The question for Si3SnO8 (C2/m) is this: at which biaxial strain in the (010) plane does its density come to 5.167 g/cm³, within 0.008 g/cm³? Calculations with rigid-ion Morse in LAMMPS will tell us. We should keep in mind that runs are possible only at -3, -2, -1 and 0 %.

At 0 %, the first calculation gives a value of 4.995 g/cm³.

We know that stretching a crystal usually lowers its density. With the current value too low, this points us toward -1 %, and the run there gives 5.052 g/cm³.

Fitting a straight line to the last two points, we expect the target at about -3.0 %, so the next run is at -3 %, the nearest available setting. It yields 5.164 g/cm³.

Since this is within the tolerance of the target, the search ends at this point.